At what biaxial strain in the (111) plane does the maximum zone-centre phonon frequency without LO shift of MgO (rock salt) come to 361.64 cm⁻¹, within 5.00 cm⁻¹? This is settled by calculations with VASP 6.6.1 using PBEsol. In practice this question can only be addressed at 0, +1.5, +3 and +4.5 %, since these are the only settings at which runs are possible.

A calculation at 0 % provides the starting value of 393.18 cm⁻¹. A value that is too high at the very end of the range leaves only the settings on one side to be tried, and the search accordingly moved to +1.5 %, where the result was 370.63 cm⁻¹. The previous step fell short, though in the correct direction, and a run at +4.5 % beyond it gives 323.61 cm⁻¹. The target lies between the results at +1.5 % and +4.5 %, so the next run is made at +3 %, in between, and gives 347.37 cm⁻¹. The search ended without a suitable setting. The target of 361.64 cm⁻¹ lies between the results for +1.5 % and +3 %, which are neighbours among the available settings, but neither falls within the tolerance. The closer of the two is +1.5 %, with 370.63 cm⁻¹, and a straight line between the two results reaches the target at about +2.1 %.